The question is which biaxial strain in the (001) plane brings the volume per atom of TiNb2Mo5 (Cm) to 15.923 Å³ within 0.020 Å³. I calculate this with r2SCAN in VASP. I can give results for -2.4, -1.6, -0.8 and 0 % only, since these are the settings at which runs are possible.

My first run is at -0.8 % and yields 16.054 Å³. Because stretching a crystal usually gives it more volume and the current value is too high, the next setting to try is -2.4 %. It gives 15.820 Å³. A linear estimate gives about -1.70 %. The nearest setting to that is -1.6 %, where the result is 15.928 Å³. This is within the tolerance, so I stopped after three runs.